At which isotropic strain does the energy above the undeformed crystal of CsPbBr3 (cubic perovskite) reach 23 meV/atom, within 1 meV/atom? Calculations with PBE in the unnamed code are used to answer this. Calculations are available at -3, -2.4, -1.8, -1.2 and -0.6 % and at no other settings.

We begin at -0.6 %, where the calculation yields 1 meV/atom. So far the result is too low. It is known that the energy rises as the crystal is deformed further, and this points the search toward -1.2 %. The value there is 3 meV/atom. The last step went in the right direction but not far enough, so the next run goes further, to -1.8 %. It gives 8 meV/atom. Still short of the target after a step in the correct direction, the search continues at -2.4 %, which gives 14 meV/atom. The change was right in direction but too small. A run at -3 %, further along, yields 23 meV/atom. The run at -3 % gives 23 meV/atom, which meets the target. In all, five runs were needed.